To find the pressure for which the density of YAl5N6 (P-3m1) is 4.828 g/cm³ (within 0.010 g/cm³), I ran a series of PBEsol calculations in VASP 6.6.1. Only 0, 4, 8 and 12 GPa can be used as settings.

At 0 GPa, the first calculation yields 4.604 g/cm³. At this point the result was too low. It is known that pressure raises the density, so the next run used 8 GPa and gave 4.753 g/cm³.

A linear estimate from the last two points gives about 12.0 GPa, so I chose the nearest available setting, 12 GPa. This yields 4.824 g/cm³. The value is within the tolerance, so the search was complete after three runs.